# Films with (11-20) faces: a search by net spin moment per atom

Goal: a net spin moment per atom of 0.245 μB, within 0.060 μB. Candidates: 9 films with (11-20) faces. Method: PBEsol in Quantum ESPRESSO, one candidate per run.

We already have the mean nearest-neighbour distance of each candidate from earlier calculations. They are listed below.

```
candidate      crystal structure   film  mean nearest-neighbour distance (Å)
FePd(11-20)                 R-3m  6.7 Å                               2.5426
CoRh(11-20)              WC type  5.2 Å                               2.4355
CoAg(11-20)              WC type  5.3 Å                               2.4048
Al2Co(11-20)           CdI2 type  5.5 Å                               2.3639
FeNi(11-20)                 R-3m  7.4 Å                               2.3947
FeCo(11-20)                 R-3m  6.2 Å                               2.3972
CoCuPt(11-20)               P3m1  5.3 Å                               2.4061
MgNiO2(11-20)               R-3m  6.0 Å                               1.9938
CrN(11-20)              P6_3/mmc  5.3 Å                               1.8842
```

Among films with (11-20) faces, earlier results link mean nearest-neighbour distance and net spin moment per atom. A larger mean nearest-neighbour distance mostly means a larger net spin moment per atom. We pick candidates on that basis.

Start with FePd(11-20). The result is 1.683 μB.

Above the target. The next candidate, CrN(11-20), has a smaller mean nearest-neighbour distance of 1.8842 Å. It gives 0.228 μB.

The result meets 0.245 μB. This is the crystal we sought, found after two runs.